**Adjusting biaxial strain in the (100) plane to reach a target minimum direct gap for TaInSe2S2 (Pm)**

This section determines the biaxial strain in the (100) plane for which the minimum direct gap of TaInSe2S2 (Pm) is 1.526 eV within 0.010 eV. All runs use PBE0 in PySCF. The crystal structures had been relaxed with PBE+D3(BJ) before these calculations. Runs are available at -0.5, 0, +0.5 and +1 % and at no intermediate or further settings.

Starting at 0 %, the calculated value is 1.442 eV. Because the value is too low and one point does not give the direction, the next run is at +1 %. The result is 1.598 eV.

From the last two runs, a linear estimate gives roughly +0.54 %. The next run is therefore at +0.5 %, the nearest possible setting, and gives 1.522 eV. This is within the tolerance, so the search ends after three runs.